Which of 11 crystals that contain germanium has an elastic constant C11 of 102.68 GPa, to within 9.00 GPa? To answer this, the elastic constant C11 is calculated for one candidate at a time, with SevenNet-l3i5 in SevenNet. For each candidate, the mean nearest-neighbour distance is already known from previous calculations. These values are collected below.

```
candidate    structure  mean nearest-neighbour distance (Å)
In2CdGeO6           R3                               2.0175
CoPdSi2Ge2        R-3m                               2.3794
Mg2Ge3O8        P6_3mc                               1.9349
GeSnTe2         P4/mmm                               3.1093
La3ScGe3         P-6m2                               2.9890
Si7Ge            P-43m                               2.3760
SiGe2         fluorite                               2.6761
GeSnN2            R-3m                               2.2929
Nb3Co3Si2Ge        P-6                               2.4510
SiGe2Pb          P-4m2                               2.5271
Mn2CoIrGe2       P-6m2                               2.4516
```

Since earlier results for crystals that contain germanium show the elastic constant C11 mostly to be lower when the mean nearest-neighbour distance is larger, the candidates are chosen with this in mind.

We start with GeSnN2. Its elastic constant C11 is 317.73 GPa. As the result lies above the target, the next choice is GeSnTe2, with a larger mean nearest-neighbour distance of 3.1093 Å. It gives 80.96 GPa. Assuming a straight line through the last two results gives an estimated mean nearest-neighbour distance of 3.0344 Å. Of the candidates still open, La3ScGe3, with 2.9890 Å, is closest. It gives 102.85 GPa. Since this agrees with 102.68 GPa, the crystal sought has been found, after three runs.